### Finding the number of layers that gives SnS2 (CdI2 type) a chosen ionisation energy

For SnS2 (CdI2 type), the task is to find the number of layers at which the ionisation energy equals 6.826 eV to within 0.010 eV. The runs below are vdW-DF-cx calculations done in SIESTA. For the structure relaxation, PBE+D3(BJ) was used, which is not the method behind the values shown here. The runs can only be made at the following settings: 1, 2, 3 and 5 layers.

At 5 layers, the first run gives a value of 6.618 eV.
The first run was made at an extreme setting, and the result was below the target. This leaves settings on one side only. We therefore try 3 layers next and obtain 6.713 eV.
The last step went the right way but not far enough. The next run goes further, to 2 layers, and gives 6.790 eV.
The value moved toward the target, though not far enough. So we continue to 1 layer, which gives 6.823 eV.
That is close enough to 6.826 eV, and no further runs are needed.